### Finding the share of N replaced by C that gives ScIn3N4 (Pm) the lattice parameter b I want

Which share of N replaced by C brings the lattice parameter b of ScIn3N4 (Pm) to 3.5340 Å, within 0.0030 Å, can be answered with PBEsol calculations in VASP, and that is what was done here. Runs are only possible at 0, 6.25, 12.5 and 25 %, so the answer has to come from one of those settings.

Starting at 6.25 %, the calculation yields 3.5250 Å. The value is below the target. With only one run there is no way to know which direction helps, so a second calculation at 0 % follows and yields 3.5324 Å. That is within the tolerance of the target, so the search stops here.